Using PBEsol in the unnamed code, we calculate the bulk modulus of 11 crystals that contain vanadium one by one until one comes within 9.0 GPa of 184.1 GPa.

From previous calculations, we already know the volume per atom of every candidate. They are listed below.

```
candidate          volume per atom (Å³)
ZrVC2 (P-6m2)                    12.725
VMo2SiC4 (P3m1)                  11.646
VWGe (I4mm)                      14.230
VSnO4 (Pmn2_1)                   12.121
ZrVN (P4/nmm)                    12.488
Ta2VN3 (Amm2)                     9.938
HfNbVN3 (I4mm)                   10.353
ZrHfV2N4 (P4/mmm)                10.287
ZrVC2 (P4/mmm)                   10.822
VCdO3 (P4mm)                     11.944
HfV3CN3 (P4mm)                    9.465
```

The choice is guided by a trend seen in earlier results for crystals that contain vanadium: the ones with a larger volume per atom mostly have a lower bulk modulus.

1. First up is ZrVC2 (P4/mmm), with a bulk modulus of 258.7 GPa.
2. That is too high. The next candidate, VSnO4, has a larger volume per atom (12.121 Å³) and gives 67.9 GPa.
3. A linear estimate based on the last two results lands at a volume per atom of about 11.330 Å³. The nearest remaining candidate, VMo2SiC4 (11.646 Å³), gives 211.6 GPa.
4. A linear estimate from the last two results points to a volume per atom of roughly 11.737 Å³. The closest remaining candidate is VCdO3, at 11.944 Å³, which gives 76.5 GPa.

We stopped here without a match. Going by the results so far and the rule we searched with, the crystal we want should have a volume per atom between 11.646 Å³ and 11.944 Å³, but none of the untried candidates falls in that range. The closest we got was VMo2SiC4, at 211.6 GPa.